The aim of this search is the biaxial strain in the (110) plane that brings the volume per atom of BaS (rock salt) to 32.61 Å³ within 0.04 Å³. All runs use CHGNet 0.3.0 in the chgnet package. For this question I am limited to the settings -2.4, -1.6, -0.8 and 0 %, and I cannot place runs between them.

I started at 0 %, which gives 33.32 Å³. The value so far was too high. Since stretching a crystal usually gives it more volume, I moved to -1.6 %, on the side this points to, and obtained 32.84 Å³. Drawing a straight line through the last two results, I estimate the target at roughly -2.37 %. I ran the closest available setting, -2.4 %, and got 32.61 Å³. Since this is within the tolerance, no further runs were needed.